**Matching a wanted minimum direct gap within crystals of four elements**

The aim is to find, among 9 crystals of four elements, one with a minimum direct gap of 4.28 eV to within 0.20 eV. Each candidate is calculated in turn with PBE0@PBE in GPAW. Before these calculations, all structures were relaxed with a different method, r2SCAN.

For every candidate, the mean atomic mass is known beforehand and given below.

```json
[
  {"candidate": "Mg4HfSnO8 (P2/m)", "mean atomic mass (u)": 37.32},
  {"candidate": "MgSnTeSe (P3m1)", "mean atomic mass (u)": 87.40},
  {"candidate": "ZnCd2HgS4 (P3m1)", "mean atomic mass (u)": 77.38},
  {"candidate": "Zr2HfGeO8 (Amm2)", "mean atomic mass (u)": 46.80},
  {"candidate": "Ba2TlPCl2 (P-6m2)", "mean atomic mass (u)": 96.82},
  {"candidate": "HfNbNO3 (P2_1)", "mean atomic mass (u)": 55.57},
  {"candidate": "NaLiNb2O6 (R3)", "mean atomic mass (u)": 31.17},
  {"candidate": "Mg3Zn3Cd2S8 (Cmm2)", "mean atomic mass (u)": 46.90},
  {"candidate": "In2BAsP2 (Imm2)", "mean atomic mass (u)": 62.89}
]
```

For crystals of four elements, earlier results link a higher mean atomic mass to a smaller minimum direct gap in most cases. Candidates are picked with this in mind.

We begin with Mg4HfSnO8, which gives 6.04 eV. Since the value is above the target, we turn to In2BAsP2, with a higher mean atomic mass of 62.89 u. It returns 1.89 eV. A straight line through the last two results puts the target at a mean atomic mass of about 48.16 u. Of the remaining candidates, Mg3Zn3Cd2S8 comes nearest (46.90 u), and it gives 3.98 eV. Linear estimate from the last two results: a mean atomic mass of about 44.60 u. The nearest remaining candidate, Zr2HfGeO8 at 46.80 u, gives 5.01 eV. The search ends without a match. From the results so far and the rule that guided the search, the wanted crystal should have a mean atomic mass between 46.80 u and 46.90 u, but none of the untried candidates lies in that range. The closest result was that of Mg3Zn3Cd2S8, at 3.98 eV.